Using vdW-DF-cx in SIESTA, we searched among 13 crystals that contain gold for one whose formation energy is -0.2375 eV/atom, allowing a deviation of 0.0100 eV/atom, and calculated the candidates one by one.

For each of the candidates, the mean nearest-neighbour distance is available from previous calculations, as shown below.

```
candidate    structure  mean nearest-neighbour distance (Å)
ZnAu              R-3m                                 2.76
ZnAu2SnS4          I-4                                 2.39
AgAuPdSn            Pm                                 2.84
InAuSn2          P-3m1                                 2.90
AlAuSe2            R3m                                 2.46
Ag5Au4Sb3         P3m1                                 2.87
InAg9AuSb           Pm                                 2.89
Ni3AuSn4          Pmma                                 2.59
V3Au2TeS6        P-62m                                 2.38
AuSn2Sb          P-3m1                                 2.94
In2Au3SnBi3       P3m1                                 2.91
AgAuSn2          P-3m1                                 2.83
In3Ag5Au4         P3m1                                 2.86
```

The selection was guided by the trend seen earlier for crystals that contain gold, in which a larger mean nearest-neighbour distance mostly comes with a higher formation energy.

A first calculation, for Ag5Au4Sb3, yielded a formation energy of 0.0619 eV/atom.

This is too high, so we turned next to a crystal with a smaller mean nearest-neighbour distance, namely Ni3AuSn4, whose mean nearest-neighbour distance is 2.59 Å. It gave -0.1524 eV/atom.

A straight line through the last two results puts the target at a mean nearest-neighbour distance of about 2.48 Å. Of the remaining candidates, AlAuSe2 comes nearest with 2.46 Å, and it gave -0.2419 eV/atom.

With this result the sought crystal had been found, and no further candidates were examined.